Which of 16 crystals of space group P-6m2 that contain titanium has an elastic constant C13 of 21.4 GPa, within 5.0 GPa? To answer this, the elastic constant C13 is calculated candidate by candidate at the SevenNet-l3i5 level using SevenNet. The mean nearest-neighbour distance of each candidate, known from earlier calculations, is listed below.

| candidate | mean nearest-neighbour distance (Å) |
|---|---|
| SrMg4Ti | 2.98 |
| Ca3TiBi2C | 2.76 |
| TiMo2C3 | 2.17 |
| Ca3TiP2C | 2.57 |
| Ti6VSiC4 | 2.22 |
| TiNbN2 | 2.18 |
| Ti6PdIr | 2.81 |
| TiNbAlC | 2.33 |
| Ti2PBr | 2.54 |
| TiCo4Mo | 2.46 |
| TiNb2CN2 | 2.24 |
| TiCo6SiGe5 | 2.39 |
| Ti6GaAs | 2.81 |
| Ca3TiAs2C | 2.64 |
| TiPd4Ge | 2.59 |
| Ti6GaSn | 2.87 |

In the case of crystals of space group P-6m2 that contain titanium, earlier work shows that a larger mean nearest-neighbour distance is largely associated with a lower elastic constant C13, and the search is steered accordingly.

We begin with TiPd4Ge, for which the elastic constant C13 is 102.2 GPa. With the value too high, a larger mean nearest-neighbour distance is sought, and Ti6GaSn (2.87 Å) is selected. It returns 105.9 GPa. Contrary to expectation, Ti6GaSn takes the result further from the target. The mean nearest-neighbour distance is thus not all that matters, and the search proceeds. With the value too high, a larger mean nearest-neighbour distance is sought, and SrMg4Ti (2.98 Å) is selected. It returns 18.1 GPa. The result agrees with 21.4 GPa within the tolerance, so this crystal is the one sought.